We search 11 films with (100) faces for a crystal whose ionisation energy is 9.3 eV to within 0.2 eV. Each candidate is calculated separately with PBE0@PBE, using GPAW. The structures were not relaxed with the method used for these calculations. They come from an earlier relaxation with PBE. The band gap of each candidate is known from earlier calculations and is listed in the table below.

| candidate | crystal structure | film | band gap (eV) |
|---|---|---|---|
| NbSi2BiO8(100) | I-4m2 | 3.4 Å | 3.8 |
| SrZnPF(100) | P4/nmm | 4.0 Å | 2.8 |
| AlGa4As5(100) | I-4 | 18.2 Å | 1.9 |
| Al2BN3(100) | Cmc2_1 | 8.9 Å | 4.6 |
| Al2SeS(100) | Pmn2_1 | 7.5 Å | 3.0 |
| AlGa2P3(100) | Cmc2_1 | 11.6 Å | 3.1 |
| GaIn2N3(100) | Cmc2_1 | 15.6 Å | 1.8 |
| AlNO4(100) | I-4 | 9.2 Å | 5.6 |
| BeO(100) | P4_2/mnm | 4.6 Å | 7.7 |
| Al2Ga3As5(100) | Imm2 | 4.1 Å | 3.1 |
| GeSnO4(100) | P-42_1m | 9.3 Å | 3.7 |

For films with (100) faces, earlier results suggest that the ionisation energy is mostly higher where the band gap is larger. We use this as a guide. First, Al2Ga3As5(100) is calculated, with a result of 6.2 eV. The value is too low. AlNO4(100), whose band gap is larger at 5.6 eV, comes next and gives 9.2 eV. This crystal therefore meets the target of 9.3 eV, and the search is complete.